Search over share of In replaced by Sc for a target lattice parameter a in InN (rock salt)

For InN (rock salt), the goal is a lattice parameter a of 4.5084 Å within 0.0080 Å, and the share of In replaced by Sc that gives it is sought through r2SCAN calculations in VASP 6.6.1. The available settings were limited to 0, 25, 50, 75 and 100 %.

At 50 %, the first run yields 4.5939 Å.

Since the value is above the target and a single run gives no direction, a second run follows at 25 %, giving 4.6300 Å.

The wrong direction was taken, so 75 %, on the other side, is tried next. It yields 4.5535 Å.

That step was in the right direction yet too small. Going further, to 100 %, gives 4.5101 Å.

This is within the tolerance, and the search ends after four runs.

For reference, each run described above appears in the following table, in order of execution.

| share replaced (%) | a (Å) |
|---|---|
| 50 | 4.5939 |
| 25 | 4.6300 |
| 75 | 4.5535 |
| 100 | 4.5101 |